Here we search among crystals. There are 9 crystals that contain lanthanum to choose from. We want a formation energy of -2.6752 eV/atom (within 0.0900 eV/atom). Each calculation uses Quantum ESPRESSO 7.5 with PBEsol and covers one candidate. We already know the volume per atom of every candidate from earlier calculations. Here they are.

| candidate | structure | volume per atom (Å³) |
|---|---|---|
| LaSn2 | Cmmm | 27.79 |
| La3Mn3Al2C2 | P-4m2 | 19.14 |
| La2CoO4 | I4/mmm | 13.92 |
| La2ScGaO6 | Fm-3m | 12.24 |
| LaGaPb | P6_3/mmc | 26.71 |
| LaTl2 | P6_3/mmc | 28.53 |
| LaPdPb2 | P4/mmm | 25.08 |
| LaGaO3 | cubic perovskite | 11.52 |
| LaYTi2S6 | Fm-3m | 19.85 |

Among crystals that contain lanthanum, a larger volume per atom mostly goes with a higher formation energy. This guides our choice.

1. Candidate one is LaYTi2S6, with a result of -1.5270 eV/atom.
2. Since the value exceeds the target, the next candidate should have a smaller volume per atom. This is La2CoO4, at 13.92 Å³, which yields -2.6755 eV/atom.

This crystal is the one we were looking for.